Using PBE in Quantum ESPRESSO, we compute the electron affinity of 9 films that contain selenium one by one until a candidate reaches 4.411 eV within 0.040 eV.

We list the band gap of all candidates, taken from earlier calculations, in the table below.

| candidate | crystal structure | film | band gap (eV) |
|---|---|---|---|
| ZnHgSe2(11-20) | P3m1 | 6.3 Å | 1.43 |
| CaSe(110) | rock salt | 4.2 Å | 2.54 |
| ZnCd2Se2S(010) | Cm | 4.2 Å | 2.07 |
| NaSbSeS(11-20) | R3m | 10.2 Å | 1.07 |
| Ga4CdAs4Se(11-20) | R3m | 8.2 Å | 1.13 |
| Pb5Te4Se(100) | C2/m | 6.6 Å | 0.65 |
| Zn5Se4S(11-20) | R3m | 4.0 Å | 2.48 |
| Al2SeS(100) | Pmn2_1 | 5.6 Å | 0.60 |
| Te5Se(100) | P2 | 17.4 Å | 0.40 |

The choice of candidates follows a trend seen in earlier results for films that contain selenium. In these, a larger band gap usually comes with a smaller electron affinity.

We start with ZnHgSe2(11-20) and obtain an electron affinity of 4.291 eV. Since the result is too low, the next candidate has a smaller band gap. Ga4CdAs4Se(11-20) (1.13 eV) gives 3.975 eV. The rule of thumb fails for Ga4CdAs4Se(11-20), whose result lies further from the target. The band gap alone thus does not determine the result, and we continue. To bring the value up, we move to Al2SeS(100), which has a smaller band gap (0.60 eV). Its result is 4.414 eV. This makes it the crystal sought, and the search stops here.